Search over strain along the line at right angles to a shortest lattice vector under uniaxial stress for a prescribed minimum direct gap of PtSnSe4 (single layer)

This section describes a search for the strain along the line at right angles to a shortest lattice vector under uniaxial stress that brings the minimum direct gap of PtSnSe4 (single layer) to 2.537 eV, within 0.008 eV. All runs use PBE0@PBE in GPAW 26.7.0. The geometries were taken from an earlier relaxation carried out with PBE. Calculations are available only at the following settings: -1.2, 0, +1.2 and +2.4 %.

A first calculation is carried out at 0 %. It gives 2.486 eV. Being below the target, this result calls for a second run to show the direction of change. At −1.2 %, the value is 2.538 eV. This is sufficiently close to 2.537 eV, and the search concludes at this point. From the runs on either side, the setting that gives exactly 2.537 eV is estimated by interpolation to be about −1.18 %.